# A search over the shear strain between [100] and [001] for the minimum optical phonon frequency of GeO2 (rutile)

At which shear strain between [100] and [001] does the minimum optical phonon frequency of GeO2 (rutile) come to 215 cm⁻¹, within 1 cm⁻¹? This is determined here with rigid-ion Morse calculations carried out in LAMMPS. It should be kept in mind that the runs are restricted to the settings 0, +2.25, +4.5 and +6.75 %.

The search begins at 0 %, where the result is 218 cm⁻¹. With the first run at an extreme setting and its value too high, all remaining choices lay on one side. Of these, +2.25 % was taken next. Its result was 215 cm⁻¹. With this result the target of 215 cm⁻¹ is met within the tolerance, and the search ends.